Which of 9 crystals of space group R-3m that contain oxygen has a band gap of 1.907 eV within 0.100 eV? To answer this, the band gap was calculated candidate by candidate using HSE06 in VASP 6.6.1. All crystal structures were relaxed beforehand with PBE.

The mean atomic mass of each candidate, known beforehand, is listed below.

| candidate | mean atomic mass (u) |
|---|---|
| LaCuO2 | 58.6 |
| Mg4ZnO5 | 24.3 |
| Cs2O | 93.9 |
| Li2NbCo3O8 | 29.4 |
| CuScO2 | 35.1 |
| Mg4CdO5 | 29.0 |
| Cs2Al2SO3 | 50.0 |
| AlCuO2 | 30.6 |
| Cs2Ga2SO3 | 60.7 |

For crystals of space group R-3m that contain oxygen, earlier results indicate that the band gap tends to be smaller when the mean atomic mass is higher. This was used to select the next candidate.

The search starts with LaCuO2, which gives 3.979 eV. Too high. Moving to a higher mean atomic mass, the next candidate is Cs2O (93.9 u), which yields 1.390 eV. Too low. Moving to a lower mean atomic mass, the next candidate is Cs2Ga2SO3 (60.7 u), which yields 3.297 eV. The search was stopped after three runs. According to the results so far and the rule used to select candidates, the sought crystal should have a mean atomic mass in the range 60.7 u to 93.9 u. No untried candidate lies in this range, and the closest value obtained was 1.390 eV, for Cs2O.